## Which of the crystals that contain tantalum has the wanted formation energy

Which of 16 crystals that contain tantalum has a formation energy of −2.474 eV/atom, within 0.030 eV/atom? We calculate the formation energy for one candidate at a time, using PBE+U in VASP.

We already have the volume per atom for each candidate from earlier calculations. Here they are.

```
candidate,structure,volume per atom (Å³)
Na2TaMn3O8,P6_3mc,11.94
K2Ta4Ni2O13,C2/m,14.05
Na2TaVO6,P4/mmm,11.78
TaNbCr2O8,Amm2,11.34
Na2TaCo3O8,P1,12.04
Sr3TaMnO7,Aea2,14.09
Ca3Ta2NiO9,P-3m1,12.62
Sr3Ta2MnO9,P-3m1,13.69
Li2Ta2Co2O9,P-3c1,9.98
MgTa2Ni2O8,C2/c,11.27
Ta2MnBi2O9,Cmc2_1,13.43
RbTa2FeO7,Pmc2_1,13.84
K2Ta4Cr2O13,C2/m,14.83
NaTaFeO4,P4_322,12.72
SrTa2V2O11,R-3m,15.57
Ta2Co2O6F,Fd-3m,11.68
```

I used a trend from earlier results for crystals that contain tantalum. In these, a larger volume per atom mostly comes with a lower formation energy.

Our first candidate is Ca3Ta2NiO9, with a calculated formation energy of −3.102 eV/atom. Since the result is too low, we look for a smaller volume per atom. Li2Ta2Co2O9 has 9.98 Å³. Its result is −2.418 eV/atom. Since the result is too high, we look for a larger volume per atom. MgTa2Ni2O8 has 11.27 Å³. Its result is −2.690 eV/atom. The closest result was Li2Ta2Co2O9's, at −2.418 eV/atom. It is still outside the range where the wanted crystal should be. That range is 9.98 Å³ to 11.27 Å³ for the volume per atom, based on the results so far and the search rule. No untried candidate falls inside it, so the search ends here.